Calculations with LDA in Quantum ESPRESSO 7.5 are used to search 12 crystals that contain arsenic. The target is an effective hole mass of 0.23 mₑ, with a tolerance of 0.01 mₑ. One candidate is calculated at a time. The geometries were not relaxed with the same method. They had been relaxed with PBEsol in advance. Earlier calculations give the band gap for every candidate. The following table lists them.

| candidate | structure | band gap (eV) |
|---|---|---|
| Ca2AsI | R-3m | 1.34 |
| Al4AsP3 | P-43m | 1.15 |
| B3AsP2 | I-4m2 | 1.01 |
| AlGa2InAs4 | Pm | 0.30 |
| Al4AsP3 | I-42m | 1.28 |
| Al4AsP3 | P-4m2 | 1.26 |
| B6SbAsP4 | C222 | 0.74 |
| Al2AsP | R3m | 1.26 |
| Ca6As3P | R-3m | 0.85 |
| Al5InAs6 | P3m1 | 0.88 |
| Al6SbAs4P | Cm | 1.14 |
| Al5As3P2 | R3m | 1.26 |

Among crystals that contain arsenic, a larger band gap mostly goes with a larger effective hole mass. We use this to guide the search.

We begin with Al4AsP3 (P-4m2). The result is 0.32 mₑ.

Too high. We move to a smaller band gap and select B3AsP2, with 1.01 eV. There the value is 0.26 mₑ.

A straight line through the two latest results suggests a band gap of about 0.89 eV. Since Al5InAs6 lies nearest, at 0.88 eV, it is calculated next. The value is 0.22 mₑ.

This is the crystal we were looking for.